## Pressure required for a target change in volume per atom in SiGe2C (P3m1)

This search looks for the pressure that gives SiGe2C (P3m1) a change in volume per atom of -12.911 %, with a tolerance of 0.400 %. All runs use LDA in GPAW 26.7.0. The available settings are limited to 4, 8, 12 and 16 GPa.

The run at 4 GPa comes first and gives -3.989 %. The starting setting lay at the limit of the range, and its value exceeded the target. All remaining candidates lay on one side of it. 8 GPa was tried next and gave -7.317 %. A linear estimate points to roughly 14.7 GPa, so the next run is at the nearest setting, 16 GPa. It gives -12.674 %. This lies within the tolerance of the target, so the search ends.